Finding the right biaxial strain in the (001) plane for the density of BiSbSeO2 (Cmmm)

The density of BiSbSeO2 (Cmmm) should come to 8.204 g/cm³, within 0.010 g/cm³. The question is which biaxial strain in the (001) plane achieves this, and MACE-MPA-0 calculations in MACE settle it. Runs were possible at a fixed set of values, namely -2.25, -1.5, -0.75 and 0 %.

The search begins at 0 %, which gives 8.041 g/cm³. The value stands too low at this point. Because stretching a crystal usually lowers its density, the right move is clear. The search goes to -1.5 %. There it finds 8.203 g/cm³. That counts as a match for 8.204 g/cm³. The search stops after two runs.